The target was a minimum direct gap of 0.38 eV for CsRbSiI5Br (Imm2), within 0.01 eV, reached by varying the biaxial strain in the (001) plane. The calculations used PBE in Quantum ESPRESSO 7.5. Structure relaxation had been done earlier with r2SCAN. Runs were possible only at 0, +0.8, +1.6 and +2.4 %.

The first run, at 0 %, gave 0.32 eV.

Run 1, at the end of the range, fell short of the target. The search therefore continued on the one remaining side with +0.8 %, which gave 0.38 eV.

The result fell inside the tolerance, so no further runs were made. The search took two runs.